Which of 11 crystals that contain lead has a band gap of 0.74 eV, within 0.03 eV? To answer this, we run LDA calculations in PySCF, one candidate at a time. The crystal structures come from an earlier relaxation with rVV10. For every candidate, the mean atomic mass is already known. The table shows these values.

| candidate | mean atomic mass (u) |
|---|---|
| SiPbTeC (R3m) | 93.7 |
| Ge2SnPbS4 (Pm) | 74.9 |
| Ge4Sn2Pb2SeS7 (Cm) | 77.9 |
| Ge2SnPbSe3S (Cm) | 92.5 |
| Ge2SnPbSe4 (Pm) | 98.4 |
| Pb4TeSeS2 (Pm) | 137.4 |
| YPbI2N (P-6m2) | 112.8 |
| YPbAsI2 (P-6m2) | 125.0 |
| YPbPI2 (P-6m2) | 116.2 |
| YPbSbI2 (P-6m2) | 134.3 |
| CdPbTe2 (P6_3mc) | 143.7 |

The choice follows a trend from earlier results. In crystals that contain lead, the band gap is mostly smaller when the mean atomic mass is higher.

Our first calculation treats SiPbTeC and gives a band gap of 0.00 eV. The value falls short of the target. We therefore try Ge2SnPbS4, which has a lower mean atomic mass of 74.9 u, and obtain 1.00 eV. Drawing a straight line through the last two points, we find the target at a mean atomic mass of roughly 79.8 u. We choose Ge4Sn2Pb2SeS7, whose mean atomic mass of 77.9 u lies closest, and obtain 0.86 eV. Because the result is too high, we move to a higher mean atomic mass and choose Ge2SnPbSe3S (92.5 u). Its result is 0.66 eV. The search toward the target of 0.74 eV ends without a match. Based on the results and the rule I follow, the mean atomic mass should lie between 77.9 u and 92.5 u, but none of the candidates I have not yet tried falls there. The closest value belongs to Ge2SnPbSe3S: 0.66 eV.